Target for this search: a band gap of 0.60 eV, within 0.07 eV, among 14 crystals that contain indium. The candidates are calculated one by one with MS2 in GPAW. The geometries were not relaxed in these calculations but taken from an earlier relaxation with r2SCAN.

The candidates and their known values of the mean atomic mass are listed below.

```
candidate            mean atomic mass (u)
AlInP2 (P-4m2)                         51
InAg (P4/mmm)                         111
Nb3In (Pm-3n)                          98
AlIn2BN4 (Pm)                          40
In3SbP2 (P3m1)                         88
ScInN2 (Cm)                            47
Sc2Al2InN5 (Imm2)                      33
GaInCu2W4O16 (C2)                      54
Al5Ga3In4As6P6 (P1)                    60
AlGaIn6Te8 (Amm2)                     113
Al3GaIn2As6 (P3m1)                     69
InCuW2O8 (C2/c)                        56
Ga2In2AsN3 (P3m1)                      61
AlGa2In3N6 (Amm2)                      50
```

Previous results for crystals that contain indium point to an opposing tendency, namely that a higher mean atomic mass mostly accompanies a smaller band gap. This informs the choice. For Sc2Al2InN5, the first candidate, the calculation gave 1.70 eV. The result exceeds the target. The next candidate is therefore Al3GaIn2As6, whose mean atomic mass is higher at 69 u. Its result was 0.65 eV. The result matches the target of 0.60 eV, so this is the crystal that was looked for. The search took two runs.